The question is which of 15 crystals of space group Pna2_1 has a formation energy of -0.420 eV/atom, within 0.070 eV/atom. The formation energy is calculated with PBE in VASP, one candidate at a time.

Earlier calculations give the following volumes per atom for the candidates:

| candidate | volume per atom (Å³) |
|---|---|
| NiAsP4 | 17.10 |
| CdP2 | 23.94 |
| MgSiSb2 | 31.08 |
| GaInO3 | 11.10 |
| MgSiAs2 | 24.18 |
| InNiSb | 21.31 |
| GeO2 | 16.28 |
| ScAlN2 | 12.36 |
| ScGaN2 | 13.10 |
| Tl2NiAuBi2 | 26.44 |
| ScBN2 | 9.31 |
| ScInO3 | 12.21 |
| MgSiP2 | 21.27 |
| CdAs2 | 28.55 |
| Tl2NiAuSn2 | 24.27 |

A rule of thumb from earlier work on crystals of space group Pna2_1: where the volume per atom is larger, the formation energy is mostly higher. This guides the choice here.

The calculation for MgSiSb2, the first candidate, gives -0.037 eV/atom. That is too high, so the next candidate should have a smaller volume per atom: Tl2NiAuBi2, with 26.44 Å³. It gives 0.021 eV/atom. So Tl2NiAuBi2 didn't follow the trend. Its result is further off, and the volume per atom is evidently not all that counts. To bring the value down, the next candidate needs a smaller volume per atom. That is CdP2, with 23.94 Å³, which gives -0.147 eV/atom. A straight line through the last two results puts the target at a volume per atom of about 19.88 Å³. Of the remaining candidates, MgSiP2 comes nearest (21.27 Å³), and it gives -0.439 eV/atom. So this crystal is the one, found after four runs.